## Screening crystals of three elements for a chosen mean nearest-neighbour distance

Which of 12 crystals of three elements has a mean nearest-neighbour distance of 2.0811 Å, within 0.0300 Å? The search answers this by calculating one candidate at a time with r2SCAN in the unnamed plane-wave code. The candidates and their known mean atomic mass are listed below.

```
candidate  structure  mean atomic mass (u)
Ru2Mo3N5       P-6m2                  56.0
Y3Zn2Au       P4/mmm                  99.1
MgV2O6          Amm2                  24.7
FeCo2Pb      Heusler                  95.2
SrAl2Si2       P-3m1                  39.6
FeNi2Ir3        P3m1                 125.0
Ho3YN4         Pm-3m                  80.0
Cd2TeSe           Cm                 107.8
CsSeN           Amm2                  75.3
Ag5Br2N         R-3m                  89.1
NbCu2Ir       P4/mmm                 103.1
LiNb2O5         Cmmm                  34.1
```

The choice of candidates is guided by earlier results. For crystals of three elements, those with a higher mean atomic mass mostly have a larger mean nearest-neighbour distance.

Candidate 1 is SrAl2Si2, with a mean nearest-neighbour distance of 2.6580 Å. This is above the target. The next crystal is MgV2O6, whose mean atomic mass of 24.7 u is lower. It gives 1.7493 Å. The last two results define a straight line. It reaches the target at a mean atomic mass of about 30.1 u. LiNb2O5 is nearest among those left, at 34.1 u, and it gives 2.0677 Å. The result matches the target of 2.0811 Å within the tolerance. The search ends with this crystal.